For TaC (rock salt), the biaxial strain in the (001) plane is sought at which the Fermi velocity comes to 9.88 ×10⁵ m/s, within 0.02 ×10⁵ m/s. Each run is a calculation with r2SCAN in VASP 6.6.1. The set of settings at which calculations were possible is limited to -1.6, -0.8, 0, +0.8 and +1.6 %.

The first calculation, at 0 %, gives 10.17 ×10⁵ m/s. Being too high, the first value calls for a second run, since the appropriate direction cannot be inferred from one result. At -0.8 %, the value is 10.26 ×10⁵ m/s. As the last step led away from the target, the next setting, +1.6 %, is chosen on the other side. It gives 9.89 ×10⁵ m/s. The target is thus reached within the tolerance, and the search ends here.

A summary of all runs, in the sequence in which they were made, is provided below.

```
strain (%),mean Fermi velocity (×10⁵ m/s)
0,10.17
-0.8,10.26
1.6,9.89
```